# Screening crystals with the cubic perovskite structure for a target mean nearest-neighbour distance

This search aimed to find, among 10 crystals with the cubic perovskite structure, one whose mean nearest-neighbour distance came within 0.010 Å of 2.158 Å. Each candidate was calculated in turn with vdW-DF using SIESTA 5.4.2. The following table lists the known mean atomic mass of each candidate.

<table>
<tr><th>candidate</th><th>mean atomic mass (u)</th></tr>
<tr><td>CaMoO3</td><td>36.80</td></tr>
<tr><td>VAlO3</td><td>25.18</td></tr>
<tr><td>CaHfO3</td><td>53.31</td></tr>
<tr><td>SrTiO3</td><td>36.70</td></tr>
<tr><td>TaZnO3</td><td>58.87</td></tr>
<tr><td>ScAlO3</td><td>23.99</td></tr>
<tr><td>CaSnO3</td><td>41.36</td></tr>
<tr><td>KTaO3</td><td>53.61</td></tr>
<tr><td>SnPbO3</td><td>74.78</td></tr>
<tr><td>HfPbO3</td><td>86.74</td></tr>
</table>

Earlier results for crystals with the cubic perovskite structure showed that those with a higher mean atomic mass mostly had a larger mean nearest-neighbour distance, and this guided the choice of candidates. The first candidate was CaHfO3, whose mean nearest-neighbour distance came out as 2.240 Å. The result was too high. A candidate with a lower mean atomic mass was therefore chosen, SrTiO3 at 36.70 u, and it gave 2.153 Å. The search therefore ended with this crystal, which came within the tolerance of the target.